The aim was to find the biaxial strain in the (001) plane at which the density of Al5Ru3Mo3 (Cm) reached 7.561 g/cm³, within 0.020 g/cm³. This was answered with PBEsol calculations in VASP 6.6.1. Only the settings -2.4, -1.2, 0, +1.2 and +2.4 % were available for the runs.

The run at −1.2 % came first and gave 7.644 g/cm³. The value so far was too high. Since stretching a crystal usually lowers its density, the next run used 0 %, which gave 7.557 g/cm³. This was close enough to 7.561 g/cm³, and the search was closed after two runs. By interpolation, 7.561 g/cm³ itself corresponded to about −0.06 %.